At what biaxial strain in the (001) plane does the volume per atom of MoTeSe (Pm) come to 23.23 Å³, within 0.04 Å³? The runs below, done with vdW-DF-C09 in SIESTA, answer this. Keep in mind that we can run it at -0.8, 0, +0.8 and +1.6 %, and at no other setting.

I started at −0.8 %, which gave 22.69 Å³.

Up to now the value is too low. It is known that stretching a crystal usually gives it more volume. Following that, the search moves on to +0.8 %, where the result is 23.23 Å³. That meets the target within the tolerance, so there was no need to go further. In all, the search used two runs.